Goal: find the thickness of a film with (11-20) faces at which Cd2TeSe (P3m1) has a minimum direct gap of 1.51 eV, within 0.03 eV. We use PBEsol calculations in VASP 6.6.1. Values are available at 6.7, 8.9, 11.1 and 13.3 Å. Other settings have no entries.

Run 1 is at 13.3 Å. The result is 1.11 eV. At the end setting of the first run, the value was too low. So the search can only move one way. 11.1 Å comes next, with a result of 1.27 eV. The direction is right, but the step was too small. A run at 8.9 Å gives 1.52 eV. The result is within the tolerance, so no further run is needed.

The runs are listed here in the order they were made.

| thickness (Å) | minimum direct gap (eV) |
|---|---|
| 13.3 | 1.11 |
| 11.1 | 1.27 |
| 8.9 | 1.52 |